## The in-plane stress of SrCaCu2O4 (I4/mmm) as a function of the biaxial strain in the (001) plane

This section asks which biaxial strain in the (001) plane gives SrCaCu2O4 (I4/mmm) an in-plane stress of −2.149 GPa, within 0.400 GPa. Each run is a PW91 calculation in VASP. The calculations are limited to a fixed set of settings, namely -1, -0.5, +0.5 and +1 %.

The first run, at −1 %, gives −3.935 GPa. So far the value is too low. Since more stretching needs more tensile stress, the next run moves to the side that this points to, with +0.5 %, and gives 1.836 GPa. A straight line through the last two runs reaches the target at about −0.54 %. The nearest available setting is −0.5 %, which gives −1.916 GPa. Since this lies within the tolerance, no further runs are needed.